**Choosing the share of Se replaced by S to tune the mean nearest-neighbour distance of GeSe (single layer)**

Using VASP and PBEsol, we sought the share of Se replaced by S at which the mean nearest-neighbour distance of GeSe (single layer) comes to 2.496 Å, with a tolerance of 0.006 Å. The calculations are limited to 0, 25, 50, 75 and 100 %.

A first calculation at 25 % yields 2.463 Å.

This falls short of the target, but a single run cannot show the direction. At 0 %, the second run yields 2.494 Å. This lies close enough to the target of 2.496 Å, and the search is complete after two runs.